Using PBEsol in SIESTA, the ionisation energy was calculated for one candidate at a time, to find which of 13 films with (001) faces reaches 5.079 eV, within 0.100 eV. For reference, here is the band gap of every candidate, taken from previous calculations.

```
candidate,crystal structure,film,band gap (eV)
AgP2(001),P2_1/c,14.2 Å,0.2
CaBr2(001),rutile,8.8 Å,4.6
Si4Ge(001),C2/m,"8.3 Å, H-capped",1.4
Al2Ga2SiO8(001),C2/m,7.5 Å,1.5
Ba2TiO4(001),I4/mmm,13.5 Å,1.8
Ta2O5(001),C2/c,13.4 Å,2.7
GeTe(001),rock salt,10.7 Å,0.5
BaLaHfBiO6(001),–,"9 Å, Bi at the surface",2.6
LuNbO4(001),P2/c,5.2 Å,3.9
ScTaO4(001),P2/c,7.6 Å,3.0
CsReO4(001),I4_1/amd,7.3 Å,4.3
SiGeSn(001),C2/m,"10.7 Å, H-capped",0.3
LaScO3(001),Pnma,5.6 Å,3.4
```

The choice is guided by earlier results for films with (001) faces. In these, crystals with a larger band gap mostly also have a higher ionisation energy.

1. The first candidate is CaBr2(001), whose ionisation energy comes out at 6.339 eV.
2. Since the value is too high, the next candidate should have a smaller band gap. That is LaScO3(001), at 3.4 eV, and it yields 5.486 eV.
3. A straight line through the last two results puts the target at a band gap of about 2.8 eV. Of the crystals left, Ta2O5(001) comes nearest (2.7 eV), and it gives 8.289 eV.
4. With Ta2O5(001) the value went the wrong way, contrary to the rule of thumb. Clearly the band gap does not decide everything, and the search goes on. Since the value is too high, the next candidate should have a smaller band gap. That is AgP2(001), at 0.2 eV, and it yields 5.127 eV.

That settles it. This crystal is the one looked for, after four runs in total.